### The density of crystals that contain nitrogen and the search for a target value

We searched 16 crystals that contain nitrogen for one with a density of 6.7 g/cm³, within 0.3 g/cm³. Each candidate was calculated in turn with HSE06 in the unnamed plane-wave code. Below, the candidates are listed with their known mean atomic mass.

```
candidate      structure  mean atomic mass (u)
Ti2AlN              R-3m                    34
TaW2N3               R32                    98
Zr3NbN4            Pm-3m                    53
Zr2N           CdI2 type                    65
Ag3Te2C3SN3           Cm                    57
NbN            rock salt                    53
ScAlN2              Cmmm                    25
WMoN2               P3m1                    77
TiNb2MoN4           P3m1                    48
HfIn3N4            Pm-3m                    72
BN           zinc blende                    12
MgZn3C4N8           R-3m                    24
Nb4CN2             I-4m2                    59
Ti2Ta2CN            P3m1                    81
ZrHfTiN3            Imm2                    60
Ag2AsPN4             I-4                    47
```

The choice of candidates followed a trend from earlier results for crystals that contain nitrogen. In these, the mean atomic mass and the density mostly rise together.

NbN was calculated first. It gives 8.5 g/cm³. The result exceeds the target. Ag2AsPN4, with its lower mean atomic mass of 47 u, gives 6.6 g/cm³. This crystal meets the target of 6.7 g/cm³, and the search ends.